What biaxial strain in the (0001) plane brings the maximum zone-centre phonon frequency without LO shift of LiNbO2 (P6_3/mmc) to a target value

Which biaxial strain in the (0001) plane brings the maximum zone-centre phonon frequency without LO shift of LiNbO2 (P6_3/mmc) to 703.06 cm⁻¹, give or take 2.00 cm⁻¹? The calculations below, done with PBEsol in VASP, settle it. Settings other than -1.5, -0.75, 0, +0.75 and +1.5 % could not be run, so only those values are covered.

The first run, at -1.5 %, gives 723.54 cm⁻¹. With the first run at the end of the range already too high, the search could only move one way. Running -0.75 % gave 714.04 cm⁻¹. From a linear estimate through the last two runs, the target should be near +0.12 %. The closest available setting, 0 %, gives 704.35 cm⁻¹. That is within tolerance of the target, so the search stops here.

Here are all the runs described above, in the order I made them:

```
strain (%)  max. phonon at Γ, no LO shift (cm⁻¹)
-1.5                                      723.54
-0.75                                     714.04
0                                         704.35
```